Task: find the pressure at which the density of Si3N4 (P6_3/m) reaches 3.24 g/cm³, within 0.01 g/cm³. Calculations with PBE in VASP answer this. The available settings are limited to 0, 2, 4 and 8 GPa. No other values can be run.

Run 1 is at 4 GPa: 3.19 g/cm³.

Pressure raises the density. As the value is too low, 8 GPa is the next setting to try. It gives 3.24 g/cm³.

With this result inside the tolerance, the search ends. It took two runs.